The shear modulus of crystals that contain magnesium: finding a suitable crystal

Among 13 crystals that contain magnesium, we seek one whose shear modulus is 55.4 GPa, to within 2.0 GPa. Each candidate is calculated in turn with r2SCAN, using the unnamed plane-wave code.

The formation energy of each candidate is known from earlier calculations and is listed in the following table.

```
candidate                  formation energy (eV/atom)
MgCd3Se2S2 (Cmm2)                             -0.9795
MgZn2O3 (P3m1)                                -2.0434
MgHgS2 (P4/mmm)                               -0.8348
Mg2Ni3N (R-3m)                                 0.1754
Mg3Sb2 (P-3m1)                                -0.4936
NaMgBi (P4/nmm)                               -0.5295
Na4MgTe2Cl2 (I4/mmm)                          -1.3945
NaMgF3 (cubic perovskite)                     -3.4616
MgGeO3 (R-3)                                  -2.3422
Sr2MgBiO6 (Fm-3m)                             -2.1403
Mg3ZnIn2 (P-62m)                              -0.0406
MgCd5Se3S3 (P3m1)                             -0.9111
MgCo2O4 (Pmmn)                                -1.7740
```

Since earlier results for crystals that contain magnesium show that a higher formation energy mostly accompanies a lower shear modulus, we let the formation energy guide the choice. We begin with Na4MgTe2Cl2, for which the calculation gives 15.5 GPa. Since the value is too low, the next candidate should have a lower formation energy. We choose MgGeO3 (-2.3422 eV/atom), which gives 107.9 GPa. Joining the last two results by a straight line, we expect the target at a formation energy of roughly -1.8037 eV/atom. Among the candidates left, MgCo2O4 (-1.7740 eV/atom) is nearest, and its result is 55.7 GPa. This crystal is therefore the one sought, and the search ends here.